The question is at which share of In replaced by Ga the band gap of InP (zinc blende) equals 1.521 eV, to within 0.060 eV. It is answered by PBE calculations carried out in Quantum ESPRESSO 7.5. Runs are available only at the following settings: 0, 25, 50, 75 and 100 %.

At 0 %, the calculated value is 0.434 eV. The first run used a setting at one end of the available range and gave a value below the target. Only settings on one side remain. The next run uses 50 % and gives 0.746 eV. The change was in the right direction but too small. Continuing to 75 % gives 1.036 eV. The target has not yet been reached in the direction of the last step, so the setting is moved further, to 100 %. Result: 1.561 eV. This is within the tolerance, and the search ends. Interpolating between the calculated points, 1.521 eV corresponds to a setting of about 98.1 %.